# Si3C (R3m): setting the surface energy by means of thickness of a film with (11-20) faces

The question addressed here is which thickness of a film with (11-20) faces gives Si3C (R3m) a surface energy of 0.943 J/m², with a tolerance of 0.010 J/m². The answer is obtained from MACE-MPA-0 calculations in MACE 0.3.16. Runs can be carried out at 5, 6.7, 8.3 and 10 Å only.

At 5 Å, the starting point, the calculation returns 1.101 J/m².

At the extreme setting used first, the computed value is too high. The remaining settings lie on a single side, and 8.3 Å is taken next. It gives 0.940 J/m².

This is sufficiently close to 0.943 J/m², and the search concludes at this point.